# Tuning the film height of TiSnSe4 (single layer) through the biaxial strain in its plane

This study searches for the biaxial strain in its plane that brings the film height of TiSnSe4 (single layer) to 3.15 Å, to within 0.01 Å, using PBE calculations in CP2K. Runs can be performed at 0, +0.8, +1.6 and +3.2 %, and at no settings in between.

Starting from 0 %, the first result is 3.18 Å. The opening run sat at one end of the available settings, and the value it produced was too high. The remaining candidates all lie on one side, so +1.6 % comes next. Its result is 3.13 Å.

From the last two runs, a linear estimate puts the target at about +0.96 %. The closest setting available is +0.8 %, and there the result is 3.15 Å. This meets the target of 3.15 Å within the tolerance, so the search stops after three runs.